# Selecting from crystals that contain aluminium by elastic constant C11

The task is to find, among 11 crystals that contain aluminium, one whose elastic constant C11 is 70 GPa within 6 GPa. Calculations use PET-MAD-S 1.6 in UPET 0.3.1, one crystal at a time. The table lists the volume per atom of every candidate, taken from earlier calculations.

```
candidate,structure,volume per atom (Å³)
MgAl2Se4,spinel,22.200
AlSb,zinc blende,29.557
Al2PN,P4/mmm,12.346
Al3Sb2As,I-4m2,27.241
AlGaBAs3,P3m1,19.759
Al2GaF9,P-3m1,12.183
AlGa2In2As5,R3m,25.054
Al5Mo,P6_322,15.051
AlInTeC,R3m,22.547
Al3As2P,P3m1,22.098
TiNbAl6,P4/mmm,15.698
```

Guide for crystals that contain aluminium, from earlier results: a larger volume per atom mostly comes with a lower elastic constant C11.

The first candidate is AlGaBAs3. Its elastic constant C11 comes out at 149 GPa. Too high. Next comes AlGa2In2As5, with a larger volume per atom of 25.054 Å³, giving 109 GPa. The result exceeds the target, so the search moves to a larger volume per atom: Al3Sb2As (27.241 Å³) yields 102 GPa. That is too high, so a crystal with a larger volume per atom is next: AlSb, at 29.557 Å³. It gives 74 GPa. This crystal is the one looked for, found after four runs.